## A search among crystals of space group I-42m that contain germanium for a given lattice parameter c

Among 9 crystals of space group I-42m that contain germanium, one with a lattice parameter c of 10.97 Å (tolerance 0.10 Å) is sought. Candidates are calculated one after the other with LDA in SIESTA.

Each candidate's mean atomic mass, which is known beforehand, is given below.

| candidate | mean atomic mass (u) |
|---|---|
| CdAg2GeTe4 | 113.90 |
| In4GeBi2Te | 134.68 |
| ZnCu2GeSe4 | 72.62 |
| CdCu2GeTe4 | 102.82 |
| CaAg2GeO4 | 49.06 |
| CdAu2GeSe4 | 111.86 |
| In4GeP2Te | 90.18 |
| Cu2HgGeS4 | 66.07 |
| In4GeSb2Te | 112.88 |

The choice of candidates is guided by earlier results for crystals of space group I-42m that contain germanium, in which a higher mean atomic mass mostly came with a larger lattice parameter c.

1. A first calculation, for In4GeBi2Te, yields 13.02 Å.
2. This is too high, so a crystal with a lower mean atomic mass is next: ZnCu2GeSe4, whose mean atomic mass is 72.62 u. It gives 11.08 Å.
3. From a linear estimate through the last two results, the target lies near a mean atomic mass of 69.10 u. The closest remaining candidate is Cu2HgGeS4, at 66.07 u, which gives 10.37 Å.

The search ends here without a match. Based on the results so far and the rule that guided the search, the wanted crystal should have a mean atomic mass between 66.07 u and 72.62 u, but none of the untried candidates falls in that range. The closest result came from ZnCu2GeSe4, at 11.08 Å.